The aim was to find the biaxial strain in the (10-10) plane at which the volume per atom of NaBiO2 (R-3m) reached 16.6 Å³, within 0.1 Å³. This was determined by calculations with PBE in VASP. Runs were possible only at the following settings: 0, +1.5, +3 and +4.5 %.

A first calculation was carried out at 0 % and gave 15.6 Å³. The current value was too low, and because stretching a crystal usually gives it more volume, the search turned to the side this implied. At +3 % the result was 16.3 Å³.

From a linear estimate based on the last two runs, the target was expected at about +4.3 %. The next run, at +4.5 %, gave 16.6 Å³. The value was within the tolerance, so the search concluded after three runs.

The following table records every run in the sequence in which it was carried out.

| strain (%) | volume per atom (Å³) |
|---|---|
| 0 | 15.6 |
| 3 | 16.3 |
| 4.5 | 16.6 |